We ask at which biaxial strain in the (001) plane the strain normal to the plane of Cr2CdS4 (spinel) reaches 0.58 %, within 0.10 %, and answer with PET-OMat-S calculations in UPET. Runs are available at -1, -0.5, +0.5 and +1 % and at no other setting.

A first calculation at +0.5 % gives −0.69 %.

With the value too low, the study turns to the side that the physics favours, because a crystal that is stretched in a plane usually gets thinner across it. It runs −0.5 % and obtains 0.63 %.

That meets the target of 0.58 % within the tolerance, and the search stops after two runs.

Interpolation between the calculated points gives about −0.462 % for exactly 0.58 %.